### A target minimum optical phonon frequency and where to find it among crystals of space group R3m

Which of these 10 crystals of space group R3m has a minimum optical phonon frequency of 89.22 cm⁻¹, within 3.00 cm⁻¹? The minimum optical phonon frequency is calculated for one candidate at a time with PET-OMAD-S in UPET.

For reference, the table below gives the bulk modulus of the candidates, taken from earlier calculations.

| candidate | bulk modulus (GPa) |
|---|---|
| Ta2Nb2C3 | 248.36 |
| Hf3VC2N2 | 247.30 |
| ScAl2InN4 | 220.18 |
| Ta3C2 | 247.89 |
| Al2Ga3Sb4As | 51.37 |
| Mg3Hg4Se5S2 | 50.17 |
| ZrHfAl4C5 | 186.42 |
| AlGa3InN5 | 168.77 |
| AlBAs2 | 85.47 |
| Si2Ge2Sn | 64.79 |

Among crystals of space group R3m, a higher bulk modulus has mostly gone with a higher minimum optical phonon frequency in earlier results. That guides the choice here. Candidate one is AlGa3InN5, which gives 68.70 cm⁻¹. That is too low, so next is a crystal with a higher bulk modulus. This is Hf3VC2N2, at 247.30 GPa, and it gives 91.21 cm⁻¹. This is the one. No further candidates are needed.